Find which of 10 films with (11-20) faces has an electron affinity within 0.03 eV of 2.80 eV. Each candidate is calculated in turn, using PBE0@PBE in GPAW. Structural relaxation had been carried out beforehand with PBEsol. We begin with the band gap of each candidate, known from earlier calculations.

```
candidate       crystal structure              film  band gap (eV)
Cd2TeSe(11-20)               P3m1             4.4 Å          3.655
Zn2SeS(11-20)                 R3m             7.8 Å          3.978
Si(11-20)                P6_3/mmc  15.3 Å, H-capped          2.106
Ba2HF3(11-20)                 R3m             4.4 Å          5.029
GeTe(11-20)                   R3m             4.2 Å          1.445
AlP(11-20)               wurtzite             7.7 Å          3.263
GaAl3N4(11-20)               P3m1             4.7 Å          3.774
AlInS3(11-20)                 R3c             6.3 Å          2.948
NaNbO3(11-20)                 R3c            11.0 Å          5.109
Cd2PI(11-20)                 P3m1             4.3 Å          3.746
```

Among films with (11-20) faces, a larger band gap has mostly gone with a smaller electron affinity in earlier results, and we use this to choose.

The first candidate is GeTe(11-20). Its electron affinity comes out at 3.51 eV.

Too high. We therefore take AlInS3(11-20), whose band gap is larger (2.948 eV), and obtain 4.22 eV.

Contrary to the rule of thumb, AlInS3(11-20) took the result further from the target. The band gap alone does not decide the matter, and we go on. Since the value exceeds the target, we choose a larger band gap: Ba2HF3(11-20) (5.029 eV), which gives 0.44 eV.

Linearly, the target corresponds to a band gap of about 3.730 eV. Among the remaining crystals, Cd2PI(11-20), with 3.746 eV, is nearest. It gives 2.78 eV.

That matches the target within the tolerance, and the search is complete after four runs.